Take FePtAs (P-62m). We change its share of As replaced by Sb until the lattice parameter a is 7.651 Å, within 0.010 Å. The calculations are PBE, done in VASP. There are runs at 0, 33.3, 66.7 and 100 %. Those are the only settings we can use.

At 0 %, the first run gives 7.382 Å.

At the extreme setting used first, the computed value is too low. The remaining settings lie on a single side, and 33.3 % is taken next. It gives 7.462 Å.

We moved toward the target but stopped short. The next run is at 66.7 %, further on. That gives 7.558 Å.

Use the last two points for a linear estimate. That gives about 99 %. The available setting nearest to it is 100 %, with 7.655 Å.

This is close enough to 7.651 Å. We are done, after four runs.